# Screening magnesium-doped crystals for a target change in volume per atom

Task: find which of 10 magnesium-doped crystals has a change in volume per atom of 1.90 %, within 0.08 %. Change in volume per atom is calculated one candidate at a time with r2SCAN+D3(BJ) in the unnamed plane-wave code.

The table lists the distance to the site's neighbours of every candidate, taken from earlier calculations.

```
candidate   crystal structure                      defect  mean distance to neighbours (Å)
BeCdSn2As4              I-42m  Mg-doped, cell of 40 atoms                            2.538
TiSe2               CdI2 type  Mg-doped, cell of 27 atoms                            2.649
MoSe2                P6_3/mmc  Mg-doped, cell of 24 atoms                            2.600
SiC                    P6_3mc  Mg-doped, cell of 48 atoms                            2.094
AlInO3               P6_3/mmc  Mg-doped, cell of 30 atoms                            2.025
WS2                  P6_3/mmc  Mg-doped, cell of 24 atoms                            2.477
PtSe2               CdI2 type  Mg-doped, cell of 27 atoms                            2.621
InSe                      R3m  Mg-doped, cell of 28 atoms                            2.743
TiNbB2                   Amm2  Mg-doped, cell of 28 atoms                            2.457
Na2O             antifluorite  Mg-doped, cell of 48 atoms                            2.071
```

The choice is guided by earlier results for magnesium-doped crystals: where the distance to the site's neighbours is larger, the change in volume per atom is mostly smaller.

The search starts with Mg-doped PtSe2: change in volume per atom is −0.11 %. To raise the value, Mg-doped SiC (distance to the site's neighbours 2.094 Å, so smaller) is tried: 1.43 %. The result is below target. Next is Mg-doped AlInO3, with a smaller distance to the site's neighbours of 2.025 Å, giving 1.92 %. The target is met by Mg-doped AlInO3: 1.92 %.